Search for a target band gap among crystals that contain gallium

Among 10 crystals that contain gallium, a crystal is sought whose band gap equals 1.1 eV, within 0.1 eV. Each candidate is calculated in turn with r2SCAN+D3(BJ) in VASP. Earlier calculations give the formation energy of each candidate, as listed below.

| candidate | structure | formation energy (eV/atom) |
|---|---|---|
| GaN | wurtzite | -0.7274 |
| Ga2In2SeS3 | Cm | -0.7350 |
| GaTeCl | Pnnm | -0.8650 |
| GaIn3S4 | Cm | -0.7436 |
| Ga3InSe4 | P3m1 | -0.6560 |
| GaInTeSe | P6_3mc | -0.4706 |
| GaSbTe2Se | R3m | -0.2373 |
| NaGaS2 | P-6m2 | -0.3417 |
| ZnGa2S4 | I-42m | -0.9411 |
| NaGaTeSe | P-6m2 | -0.2475 |

Among crystals that contain gallium, a higher formation energy has mostly gone with a smaller band gap in earlier results. The choice of candidate follows this.

The search starts with NaGaTeSe, whose band gap is found to be 0.0 eV.

Since the result falls short of the target, the next candidate is GaInTeSe, with a lower formation energy of -0.4706 eV/atom. Its result is 0.4 eV.

From a straight line through the two latest points, a formation energy of about -0.8610 eV/atom is expected to meet the target. Next comes GaTeCl, whose formation energy of -0.8650 eV/atom is the closest available, with a result of 2.6 eV.

According to a linear estimate from the last two results, the target corresponds to a formation energy of about -0.5961 eV/atom. The nearest remaining candidate is Ga3InSe4, at -0.6560 eV/atom, which yields 1.1 eV.

The result matches the target of 1.1 eV within the tolerance, so this is the crystal that was looked for.